Among 10 films with (010) faces, we look for one with an electron affinity of 2.692 eV, to within 0.100 eV. Each candidate is calculated in turn, with HSE06@PBE in GPAW. The structures used here had already been relaxed with PBE. We start from known values. Earlier calculations give the following band gaps:

```
candidate       crystal structure                     film  band gap (eV)
Ga2Te3(010)                    Cc                   12.9 Å          1.184
HfO2(010)                  P2_1/c                    5.2 Å          3.460
Ge3TeSeS(010)                  Cm                   10.0 Å          1.103
ZnGeN2(010)                Pna2_1                   13.0 Å          2.825
AlGa2As2P(010)               Imm2                    8.0 Å          1.797
ZnCdHgTe3(010)                 Cm                    6.9 Å          1.902
Na2ZnGeO4(010)               C2/m                    6.1 Å          4.091
LaLuO3(010)                P2_1/m                    7.5 Å          4.545
AlGaInP3(010)                  Cm                    8.0 Å          2.155
Al2InSbP2(010)                  –  12 Å, Sb at the surface          0.881
```

Earlier results give a guide for films with (010) faces: when the band gap is larger, the electron affinity is mostly smaller. Starting with LaLuO3(010), we get 1.175 eV. That is too low, so next we take a crystal with a smaller band gap: AlGaInP3(010), whose band gap is 2.155 eV. It gives 3.760 eV. Drawing a straight line through the two latest results, we expect the target near a band gap of 3.142 eV. We take ZnGeN2(010) (2.825 eV) and get 4.135 eV. ZnGeN2(010) does not follow the rule of thumb, as its result lies further from the target. So the band gap alone does not settle it, and we continue. Since the result is above the target, we pick Na2ZnGeO4(010), with a larger band gap of 4.091 eV. Result: 2.629 eV. That is within the tolerance, so the search is over.